This search looks for a crystal with a density of 5.34 g/cm³, within 0.10 g/cm³, among 12 crystals that contain oxygen. Each candidate in turn gets a SevenNet-l3i5 calculation in SevenNet 0.13.0.

The following table gives the mean atomic mass of the candidates, known before the search.

| candidate | mean atomic mass (u) |
|---|---|
| NaGaSO (P3m1) | 35.19 |
| ZrGeO4 (R-3m) | 37.98 |
| YScTi2O6 (P3m1) | 32.56 |
| Ce2AlRuO6 (P4/mmm) | 50.43 |
| Na4SiGeSO5 (Cm) | 25.39 |
| LiCuO (Cmme) | 28.83 |
| Sr4Nb2O9 (P-3m1) | 45.35 |
| Ca2SiO4 (I4/mmm) | 24.61 |
| NaLiTaNbO6 (R3) | 39.98 |
| ZrHfSi2O8 (C222) | 37.82 |
| CdCuO2 (R3m) | 51.99 |
| HfSiO4 (I-4m2) | 45.10 |

Among crystals that contain oxygen, a higher mean atomic mass mostly goes with a higher density, according to earlier results. The search uses this to choose among the candidates.

A calculation on YScTi2O6 opens the search and returns 4.81 g/cm³. Too low, so we turn to NaGaSO, whose mean atomic mass of 35.19 u is higher. It gives 3.29 g/cm³. The result for NaGaSO moves away from the target, against the rule of thumb, so the mean atomic mass does not decide the outcome alone. The search continues. To bring the result up toward the target, we choose a higher mean atomic mass: Ce2AlRuO6 with 50.43 u, giving 7.18 g/cm³. We next calculate HfSiO4, whose mean atomic mass of 45.10 u lies nearest to the estimate of about 43.22 u from a straight line through the last two results. It gives 6.50 g/cm³. Joining the last two results by a straight line gives a mean atomic mass of roughly 36.01 u. We take ZrHfSi2O8 (37.82 u), the nearest candidate left, and obtain 5.37 g/cm³. This crystal matches the target of 5.34 g/cm³, so no further candidate is needed.